Calculations with r2SCAN in the unnamed code determine the pressure at which Sc (hcp) has a Drude plasma energy of 3.799 eV, to within 0.010 eV. The available settings are limited to 0, 1.5, 3 and 4.5 GPa.

First run, at 1.5 GPa: 3.882 eV. The result exceeds the target, but one point does not fix the direction. Second run at 3 GPa: 3.967 eV. The last two runs, joined by a straight line, put the target near 0.0 GPa. The run at 0 GPa, the closest setting available, gives 3.792 eV. The result lies within tolerance. Total: three runs.